**Biaxial strain in the (0001) plane needed to reach a target volume per atom in Zn3TeS2 (P3m1)**

For Zn3TeS2 (P3m1), the question is which biaxial strain in the (0001) plane gives a volume per atom of 21.6 Å³, within 0.1 Å³. Calculations with LDA, run in VASP, are used to answer it. For this question, results exist at -2, -1, 0, +1 and +2 % only.

Run one is made at +2 %. It gives 21.9 Å³. The value so far is too high. Since stretching a crystal usually gives it more volume, the next setting to try is 0 %, which gives 21.3 Å³.

The last two results, joined by a straight line, reach the target at about +1.0 %. Taking the nearest available setting, +1 %, gives 21.6 Å³. This is close enough to 21.6 Å³ to stop, after three runs in total.